Using LDA in SIESTA, candidates from 9 crystals of space group R-3c are calculated in turn to find a minimum direct gap of 4.77 eV, within 0.20 eV.

Each candidate and its mean nearest-neighbour distance, computed earlier:

| candidate | mean nearest-neighbour distance (Å) |
|---|---|
| Al2O3 | 1.84 |
| Ga2O3 | 1.92 |
| AlInO3 | 1.93 |
| AlInS3 | 2.40 |
| In2S3 | 2.54 |
| Al2S3 | 2.36 |
| GaBr3 | 2.55 |
| In2O3 | 2.12 |
| TaAgO3 | 2.05 |

In crystals of space group R-3c, mean nearest-neighbour distance is a useful guide, since earlier results mostly pair a larger mean nearest-neighbour distance with a smaller minimum direct gap.

A first calculation for AlInO3 gives 2.25 eV. Since the value is too low, Al2O3 is tried next for its smaller mean nearest-neighbour distance of 1.84 Å. It gives 6.39 eV. Linear estimate from the last two results: a mean nearest-neighbour distance of about 1.88 Å. Next is Ga2O3 (1.92 Å), the closest left, with 3.08 eV. Al2O3 gave the closest result, 6.39 eV. By the rule guiding the search and the results so far, the wanted crystal needs its mean nearest-neighbour distance between 1.84 Å and 1.92 Å. No untried candidate is in that window, so the search stops after three runs.